Finding the biaxial strain in the (111) plane that gives Au (fcc) a chosen strain normal to the plane

We want to find the biaxial strain in the (111) plane at which Au (fcc) has a strain normal to the plane of -1.19 %, give or take 0.20 %. To find it, we run PBEsol calculations in VASP 6.6.1. The available settings are limited to -1.5, -0.75, +0.75 and +1.5 %.

Starting at -0.75 %, the result is 1.17 %. Our current value is too high, and a crystal that is stretched in a plane usually gets thinner across it. The search therefore moves to +1.5 %, which gives -1.96 %. A straight line through the last two runs reaches the target at about +0.95 %. The nearest setting available is +0.75 %, which gives -1.09 %. That is within the tolerance, so the search ends here.